This page tracks a search: what pressure brings the lattice parameter c of ScNbO4 (P-4m2) to 5.1854 Å, to within 0.0100 Å? The calculations use PBE in GPAW. Only 0, 4, 8 and 16 GPa are available as settings for the runs.

Starting at 0 GPa, we obtain 5.2547 Å.

The current value is too high. Physics tells us that pressure usually shortens the lattice parameters. On that basis we pick 8 GPa next and get 5.1299 Å.

A straight line through the last two points meets the target at roughly 4.4 GPa. At 4 GPa, the nearest setting, we get 5.1869 Å.

That is close enough to the target of 5.1854 Å, and the search ends.